## Following the density of Al2B3N5 (R3m) as the strain along [0001] under uniaxial stress changes, up to the target value

The question here is at which strain along [0001] under uniaxial stress the density of Al2B3N5 (R3m) reaches 3.408 g/cm³, within 0.007 g/cm³, and we answer it with PBEsol calculations in VASP. We're limited here, because the only settings available for a run are -1.5, 0, +1.5 and +3 %.

First we try 0 %. That gives 3.386 g/cm³. The value so far is too low, and since stretching a crystal usually lowers its density, the next setting to try is -1.5 %, which gives 3.422 g/cm³. What we end up with is a target, 3.408 g/cm³, caught between -1.5 % and 0 %, two adjacent settings whose results both miss it by more than the tolerance. Of the two, -1.5 % comes closer, giving 3.422 g/cm³, and a linear estimate between them places the target at about -0.9 %.